The question addressed here was at which pressure the lattice parameter b of Si2GeN4 (Pm) would equal 2.98 Å to within 0.01 Å. It was answered with GFN1-xTB calculations in tblite. The grid of settings comprised 0, 5, 10 and 20 GPa only.

Starting at 0 GPa, we obtained 3.00 Å. The value obtained so far was too high. Since pressure usually shortens the lattice parameters, the next run used 5 GPa, which gave 2.98 Å. This was within the tolerance, and the search ended.